# Search over share of As replaced by Sb for a chosen lattice parameter b of GaAs (wurtzite)

The target was a lattice parameter b of 7.25 Å for GaAs (wurtzite), within 0.03 Å, reached by varying the share of As replaced by Sb. The calculations used PBEsol in the unnamed plane-wave code. Runs were possible only at 0, 25, 50, 75 and 100 %.

At 50 %, the first run gave 7.19 Å.

One run below the target left the direction open, so the next was made at 75 %. It gave 7.32 Å. Between 50 % and 75 %, adjacent among the available settings, the result passed through 7.25 Å. Neither run was within the tolerance, however. The best was 50 % (7.19 Å). Linear interpolation placed the target at roughly 62 %.